At which biaxial strain in the (0001) plane does the volume per atom of PdPt (R-3m) come to 14.640 Å³, within 0.020 Å³? Calculations with PBEsol in GPAW answer the question. The data set contains runs at -3, -2, -1 and 0 % only.

Starting at 0 %, the calculation gives 14.768 Å³. The value so far is too high. Since stretching a crystal usually gives it more volume, the search moves to -2 %, which gives 14.495 Å³.

A straight line through the two latest runs hits the target at roughly -0.9 %. At -1 %, the nearest available setting, the result is 14.631 Å³. This value falls within the tolerance of the target, so the search ends here after three runs.

The following table records all runs from this section in the order they ran.

```
strain (%)  volume per atom (Å³)
0                         14.768
-2                        14.495
-1                        14.631
```